We look for the strain along [010] under uniaxial stress that brings the transverse strain of NiPtSi2 (Pmn2_1) to -0.427 %, within 0.050 %, using SevenNet-0 calculations in SevenNet. The accessible settings are limited to -1, -0.5, +0.5 and +1 %.

Starting at -0.5 %, the result is 0.240 %. So far the value is too high, and a crystal that is stretched in one direction usually shrinks across it. Hence the next run uses +1 %. Result: -0.446 %. At +1 % the value is -0.446 %, which meets the target of -0.427 %. The search took two runs. For exactly -0.427 %, interpolation between runs gives about +0.958 %.